### Search among crystals with the bcc structure for a given elastic constant C12

The 10 candidates are crystals with the bcc structure, and the aim is an elastic constant C12 of 35.88 GPa within 6.00 GPa. Calculations use PET-OMat-S in UPET, one candidate per run. Known volume per atom of the candidates, from previous calculations:

```
candidate	volume per atom (Å³)
Sr	53.780
Na	36.934
Nb	18.291
Tl	31.395
W	16.168
Au	18.004
Cu	11.839
Mg	22.647
Ag	17.906
Cr	11.574
```

Previous results for crystals with the bcc structure indicate that a larger volume per atom mostly comes with a lower elastic constant C12. Candidates were chosen with this in mind.

First candidate: Cr. Result: 96.43 GPa. Too high. Next comes Mg, whose volume per atom is larger (22.647 Å³). Result: 35.84 GPa. The target of 35.88 GPa is met by this crystal. The search is complete after two runs.